**Picking out a crystal of wanted density of states near the Fermi level from crystals that contain scandium**

The goal is a density of states near the Fermi level of 0.639 states/eV per atom, within 0.020 states/eV per atom, among 11 crystals that contain scandium. Each candidate is calculated in turn, using WC in GPAW. Each candidate's mean atomic mass is known beforehand and given below.

```
candidate          mean atomic mass (u)
ScB2 (P6/mmm)                        22
Sc3InN (Pm-3m)                       53
ScC2 (P6/mmm)                        23
MgSc (CsCl type)                     35
Sc2Pd2Pb (P4/mbm)                   102
ScN (rock salt)                      29
LiSc2Co (Heusler)                    39
ScP2 (P6/mmm)                        36
ScH2 (fluorite)                      16
ScSe (rock salt)                     62
LiSc2Rh (Heusler)                    50
```

The choice is guided by earlier results for crystals that contain scandium: where the mean atomic mass is higher, the density of states near the Fermi level is mostly higher as well. A first run on ScB2 yields 0.308 states/eV per atom. With the result too low, we turn to LiSc2Rh, which has a higher mean atomic mass (50 u). Result: 0.630 states/eV per atom. The search is therefore over: this crystal meets 0.639 states/eV per atom.